**Searching crystals that contain strontium for a target formation energy**

The search is for a crystal among 10 crystals that contain strontium whose formation energy is -2.887 eV/atom, within 0.100 eV/atom. Candidates are calculated one at a time with PBEsol in GPAW 26.7.0. The volume per atom of every candidate is known from previous calculations and is collected in the following table.

| candidate | structure | volume per atom (Å³) |
|---|---|---|
| BaSr2Ti3O9 | Cmmm | 12.11 |
| SrSi2 | I4_1/amd | 22.18 |
| Sr2HfSnO6 | P4/mmm | 13.64 |
| SrPdGe3 | I4mm | 20.27 |
| Sr2FeSnO6 | P4/mmm | 12.26 |
| SrLiIn3P4 | P-43m | 25.81 |
| BaSrZrGeO6 | F-43m | 12.76 |
| SrCdSbF | P4/nmm | 22.89 |
| Sr2NbSbO6 | Amm2 | 14.74 |
| SrTiO3 | Amm2 | 11.87 |

Earlier results for crystals that contain strontium show that those with a larger volume per atom mostly have a higher formation energy. This relation guides the choice among the candidates.

1. The calculation for the first candidate, SrLiIn3P4, yields -0.402 eV/atom.
2. Too high a result calls for a smaller volume per atom. The choice falls on Sr2NbSbO6, whose volume per atom is 14.74 Å³, and it gives -2.553 eV/atom.
3. A straight line through the last two results puts the target at a volume per atom of about 13.02 Å³. Among the crystals left, BaSrZrGeO6 comes nearest, with 12.76 Å³, and it gives -2.873 eV/atom.

The result agrees with -2.887 eV/atom within the tolerance, which identifies this crystal as the one sought.